We seek, among 15 crystals of two elements, a crystal with an elastic constant C44 of 19.8 GPa to within 3.0 GPa. Each candidate is calculated in turn with PET-OMat-S, using UPET. Previous calculations have already established the mean nearest-neighbour distance of the candidates, and these values are listed here.

\begin{tabular}{lr}
\hline
candidate & mean nearest-neighbour distance (Å) \\
\hline
Co2Ag (I4/mmm) & 2.4804 \\
TaAs (WC type) & 2.6326 \\
Al2Cu (P4/mmm) & 2.5118 \\
CuRu3 (P-6m2) & 2.6245 \\
InTe (rock salt) & 3.1463 \\
Si9Ge (R3m) & 2.3697 \\
GaPt2 (P-62m) & 2.6559 \\
Co3Cu (P-3m1) & 2.4589 \\
AlAs (zinc blende) & 2.4825 \\
Al7Ag (P-6m2) & 2.8515 \\
HfPd (CsCl type) & 2.8776 \\
CoRh (P3m1) & 2.5248 \\
NiP2 (Pa-3) & 2.2190 \\
ZrAs (rock salt) & 2.7351 \\
LiAg2 (P-3m1) & 2.7661 \\
\hline
\end{tabular}

Earlier results for crystals of two elements show that those with a larger mean nearest-neighbour distance mostly have a lower elastic constant C44. This guides the choice among the candidates.

The search starts with Al2Cu, and the result is 47.4 GPa.

The value is above the target, and the next candidate is therefore GaPt2, whose mean nearest-neighbour distance of 2.6559 Å is larger. Its result is 55.3 GPa.

That GaPt2 moves the result away from the target runs against the rule of thumb and indicates that more than the mean nearest-neighbour distance is involved. The search continues from here. To bring the result down, a crystal with a larger mean nearest-neighbour distance is chosen, namely Al7Ag at 2.8515 Å, and it yields 3.5 GPa.

A linear estimate through the last two points gives a mean nearest-neighbour distance of about 2.7900 Å for the target. The remaining candidate closest to this is LiAg2, with 2.7661 Å, and the calculation gives 16.1 GPa.

On a linear estimate from the last two results, the target corresponds to a mean nearest-neighbour distance of roughly 2.7410 Å. The closest remaining candidate is ZrAs, at 2.7351 Å, which yields 19.7 GPa.

This meets the target 19.8 GPa within the tolerance, and the search among the crystals concludes after five runs.